Target: a band gap of 8.0 eV for O (P4_2/mnm), within 0.1 eV. The pressure is varied, and each run is calculated with G0W0@HSE06 in VASP. All structures had been relaxed with HSE06+D3 before these calculations. Calculations are available only at 0, 1.5, 3 and 4.5 GPa.

At 0 GPa, the first run yields 9.0 eV. With the value of the first run too high at the extreme setting, the search can proceed in one direction only. It continues with 3 GPa, giving 7.4 eV. By linear estimate from the last two runs, the target lies at about 1.9 GPa. The run at 1.5 GPa, the nearest setting available, gives 8.0 eV. With the target of 8.0 eV met within tolerance, no further run is needed. The search took three runs.